This entry searches 11 crystals that contain hafnium for a band gap of 4.47 eV. A deviation of 0.20 eV is accepted. Each candidate is calculated in turn with SCAN+rVV10 in VASP.

Each candidate has a mean nearest-neighbour distance from earlier calculations. These values are collected in the table.

| candidate | mean nearest-neighbour distance (Å) |
|---|---|
| HfO2 (Pca2_1) | 2.04 |
| SrHfO3 (I4/mcm) | 2.17 |
| HfS2 (CdI2 type) | 2.53 |
| Li2HfF6 (P-31m) | 1.98 |
| Hf2Ni (I4/mcm) | 2.65 |
| ZrHfS4 (P2/m) | 2.54 |
| MgHfO3 (R-3) | 2.01 |
| Zr2Hf2C3N (R-3m) | 2.28 |
| HfTeSe (C2/m) | 2.73 |
| HfO2 (rutile) | 2.07 |
| Hf5NbC3 (P31m) | 2.23 |

This search draws on earlier results for crystals that contain hafnium. In those, the band gap was mostly smaller when the mean nearest-neighbour distance was larger. The next candidate is chosen accordingly. Candidate one is ZrHfS4. The calculated value is 1.18 eV. A result that is too low calls for a smaller mean nearest-neighbour distance. The candidate Hf5NbC3 has 2.23 Å. It yields 0.00 eV. The step to Hf5NbC3 went the wrong way. The rule of thumb does not always hold. The mean nearest-neighbour distance is one factor among others. A result that is too low calls for a smaller mean nearest-neighbour distance. The candidate Li2HfF6 has 1.98 Å. It yields 8.33 eV. If the last two results are joined by a straight line, the target corresponds to a mean nearest-neighbour distance of roughly 2.10 Å. Among those not yet calculated, HfO2 (rutile) (2.07 Å) is nearest, and the result is 4.42 eV. The crystal matches the target within the tolerance. No further candidates are needed.